Finding a crystal with the right maximum instantaneous d-shell moment among crystals that contain cobalt

Here we search 15 crystals that contain cobalt for one with a maximum instantaneous d-shell moment of 3.0 μB, with a tolerance of 0.1 μB. Each step is a PBEsol+DMFT calculation in w2dynamics 1.1.5 on the bands of Quantum ESPRESSO 7.5 for a single candidate. The structures used here were relaxed beforehand with PBEsol, another method. The DMFT results are for the paramagnetic state at 600 K. Before we start, it helps to look at the maximum lasting d-shell moment of each candidate, which is known from earlier calculations.

| candidate | structure | max. lasting moment of a d shell (μB) |
|---|---|---|
| Co3Pt | Cu3Au type | 0.90 |
| CoAg | R-3m | 1.47 |
| Al2Co5 | R-3m | 1.42 |
| CoCu | CsCl type | 1.13 |
| Co3Pt2 | P-3m1 | 1.18 |
| LiCo2Si | Heusler | 0.10 |
| FeCo2Pt | P4/mmm | 2.28 |
| Co3Ni2IrRu2 | Pmmm | 0.87 |
| Ga2Fe4Co | R-3m | 1.91 |
| TaAlCoPt | P4mm | 0.25 |
| Co7Ni | Fm-3m | 0.73 |
| Mn2GaCo | F-43m | 2.59 |
| TiCo2Sn | Heusler | 0.53 |
| MnCoGe | P6_3/mmc | 2.75 |
| VGaCo2 | Pm-3m | 0.46 |

Earlier results for crystals that contain cobalt show that those with a larger maximum lasting d-shell moment mostly have a larger maximum instantaneous d-shell moment. We can use this to guide our choice.

1. We start with Co3Pt. The calculation gives 1.7 μB.
2. Since the value falls short, we look for a larger maximum lasting d-shell moment. MnCoGe has 2.75 μB, and its result is 3.1 μB.

We are now close enough to the target of 3.0 μB, and this crystal is the one we wanted.